At which strain along [11-20] under uniaxial stress does SiGe7 (P3m1) have a mean nearest-neighbour distance of 2.4142 Å, within 0.0007 Å? To find out, we run Tersoff calculations in LAMMPS 22 Jul 2025 at several settings. Calculations are available only at -2.25, -1.5, -0.75 and 0 %, so the answer has to be chosen from among these settings.

The search opens with a run at 0 %, which gives 2.4289 Å. We know that stretching a crystal usually moves its atoms apart. With the value so far too high, this tells us to continue with -1.5 %, and that run yields 2.4189 Å. A straight line through the last two runs reaches the target at about -2.20 %. The nearest available setting is -2.25 %, which gives 2.4143 Å. Since this lies within the tolerance of the target value, we stop here, having made three runs in total.

In order of execution, the runs just described are summarised below.

| strain (%) | mean nearest-neighbour distance (Å) |
|---|---|
| 0 | 2.4289 |
| -1.5 | 2.4189 |
| -2.25 | 2.4143 |